## Setting the biaxial strain in the (0001) plane to get the target density for Al2SeS (P-6m2)

To see where the density of Al2SeS (P-6m2) comes to 2.92 g/cm³ within 0.01 g/cm³, I varied the biaxial strain in the (0001) plane and calculated each case with PBE+D3(BJ) in VASP. Runs are possible only at 0, +0.8, +1.6 and +2.4 %.

I started at 0 % and got 2.99 g/cm³. The value so far was too high. Since stretching a crystal usually lowers its density, I knew which side to go to, and the next run at +1.6 % gave 2.92 g/cm³. This meets the target of 2.92 g/cm³ within the tolerance, and I ended the search after two runs.